Which strain along [001] under uniaxial stress brings the transverse strain of Ni4SiGe3 (Pmn2_1) to 1.06 %? We accept anything within 0.10 %. To find out, we run PET-OMat-S in UPET 0.3.1. The catch is that runs exist for -3, -1.5, +1.5 and +3 % and for nothing in between.

The first run is at +1.5 %. It gives -0.51 %. Right now we are too low. From physics, a crystal that is stretched in one direction usually shrinks across it. So the next run should use -1.5 %. That run gives 0.54 %. Use the last two points for a linear estimate. That gives about -3.0 %. The available setting nearest to it is -3 %, with 1.11 %. That is close enough to the target. The search took three runs.